### Selecting among crystals of three elements a crystal with a prescribed elastic constant C12

Using MACE-MPA-0 in MACE, the elastic constant C12 is calculated for one candidate after another, in order to find which of 12 crystals of three elements reaches 151.54 GPa within 4.00 GPa. For each candidate, the volume per atom has already been calculated. The values are as follows.

```
candidate          volume per atom (Å³)
CrFeP2 (P-3m1)                    11.90
Li6PbO5 (I4mm)                    10.43
AlCuO2 (P6_3/mmc)                 10.32
Fe2PtSi (F-43m)                   12.87
ZnSnSe2 (R-3m)                    23.35
ScBi3O6 (P-3m1)                   16.68
GdMn2Sb2 (P-3m1)                  24.46
ScNbSn4 (I422)                    23.72
AlBO3 (R-3c)                       8.25
V2MnFe (P4/mmm)                   11.78
YAlO3 (R3)                        11.84
Ru2Pb2O5 (P4/mmm)                 13.93
```

The choice is guided by earlier results for crystals of three elements: where the volume per atom is larger, the elastic constant C12 mostly takes a smaller value.

For Ru2Pb2O5, the first candidate, the calculation gives 131.64 GPa. As the value falls short of the target, the next candidate should have a smaller volume per atom. This is YAlO3, at 11.84 Å³, which gives 106.96 GPa. The result for YAlO3 moved away from the target, contrary to the rule of thumb. The volume per atom is therefore not all that determines the result. The search continues. Since the value is too low, a candidate with a smaller volume per atom is chosen, namely AlBO3 (8.25 Å³). The calculation gives 150.64 GPa. This crystal is therefore the one sought, and the search ends.